This section describes a search among 12 films that contain tellurium for an ionisation energy of 5.216 eV (tolerance 0.040 eV). Candidates were calculated sequentially with WC in SIESTA. The atomic positions and cell parameters used were those obtained from a previous PBEsol relaxation. The following table lists, for each candidate, the band gap established in earlier calculations.

```
candidate          crystal structure                     film  band gap (eV)
CdHgTeS(11-20)                  P3m1                    4.4 Å            2.3
ZnHg3Te2Se2(010)                  Cm                    6.6 Å            1.3
MgCdTe2(11-20)                  P3m1                    4.6 Å            2.9
CdSnTe2(11-20)                  R-3m                    4.4 Å            0.8
SnPb4TeSe4(11-20)                R3m                    8.7 Å            0.8
ZnCdHgTe3(010)                  Imm2                    4.5 Å            2.0
In2TeC(11-20)                    R3m                    7.9 Å            0.7
SnPb2TeSe2(100)                 Immm                    4.3 Å            0.6
GeSn2Te2Se(11-20)               P3m1                    8.5 Å            0.6
Ga4TeSe5(010)                      –  12 Å, Te at the surface            1.1
InTe(101)                     I4/mcm                    5.4 Å            0.6
CaTe(001)                  rock salt                   18.9 Å            1.7
```

For films that contain tellurium, earlier calculations indicate that the ionisation energy is mostly higher where the band gap is larger. This relation informed the order in which candidates were examined.

Starting with In2TeC(11-20), the calculated ionisation energy is 4.781 eV.

The value lies below the target. The next candidate, ZnHg3Te2Se2(010), has a larger band gap of 1.3 eV and yields 5.085 eV.

A linear estimate from the two most recent results places the target near a band gap of 1.6 eV. The nearest remaining candidate is CaTe(001), with 1.7 eV, which yields 4.504 eV.

The result for CaTe(001) moved away from the target, contrary to the rule of thumb, so the band gap is evidently not the only factor. Since the result is too low, a candidate with a larger band gap was selected, namely MgCdTe2(11-20) (2.9 eV), which gives 5.751 eV.

The last two results, connected by a straight line, point to a band gap of around 2.4 eV. Of those remaining, CdHgTeS(11-20) lies nearest at 2.3 eV and yields 5.490 eV.

Since the result is too high, a candidate with a smaller band gap was selected, namely ZnCdHgTe3(010) (2.0 eV), which gives 5.220 eV.

This is the crystal sought, identified after six runs.